Search for a given band gap in crystals of space group P2_1/m

Which of 10 crystals of space group P2_1/m reaches a band gap of 5.885 eV, within 0.200 eV? HSE06@PBE calculations in GPAW test one candidate at a time. Structures come from an earlier relaxation with PBE.

Known mean atomic mass of the candidates:

| candidate | mean atomic mass (u) |
|---|---|
| GeSn2N4 | 52.3 |
| NaGeI3 | 95.3 |
| HfSnO4 | 60.2 |
| BaTeCNCl | 65.3 |
| HfGeO4 | 52.5 |
| Ge2SiN4 | 32.8 |
| Ga6Se7 | 74.7 |
| Ga2AsP | 61.3 |
| Y2Si2O7 | 31.5 |
| Cs6InAs3 | 113.7 |

For crystals of space group P2_1/m, earlier results suggest that the band gap is mostly smaller where the mean atomic mass is higher, so the choice follows the mean atomic mass.

The first candidate, Ga2AsP, gives 1.028 eV. The result is too low. Next comes Y2Si2O7, whose mean atomic mass is lower (31.5 u). It gives 6.945 eV. Linear estimate: a mean atomic mass of about 36.8 u. Nearest remaining candidate Ge2SiN4 (32.8 u), result 4.136 eV. Outcome: none. By the search rule and the results so far, the mean atomic mass should lie between 31.5 u and 32.8 u. No remaining candidate has a mean atomic mass in that interval. The nearest value came from Y2Si2O7 (6.945 eV).